Which of 11 crystals that contain arsenic has a formation energy of -0.84 eV/atom, within 0.05 eV/atom? We calculate the formation energy with PBE+U in VASP 6.6.1, one candidate at a time.

Each candidate comes with a known mean atomic mass, listed here:

```
candidate	structure	mean atomic mass (u)
Na3Eu3GaAs4	P6_3mc	81
LiMn2AsO6	Cmm2	29
CoAgAsO4	P2_1/c	44
SrMn2As2O8	R-3	37
NiPbAsO4	P-1	58
NaMnAsO4	Pnma	31
Mn3As4O6F6	I-43m	35
MnOs2As4O14	P-1	46
CaCr2As2O10	Fddd	30
Gd2Rh12As7	P-3	99
KCrAsO4	Pna2_1	33
```

We can lean on earlier results for crystals that contain arsenic. In those, crystals with a higher mean atomic mass mostly had a higher formation energy. The choice follows this trend.

First up is MnOs2As4O14, with a formation energy of -1.49 eV/atom. We are below the target. So we look for a higher mean atomic mass. Na3Eu3GaAs4, at 81 u, gives -0.83 eV/atom. So the search ends here, after two runs. This is the crystal we wanted.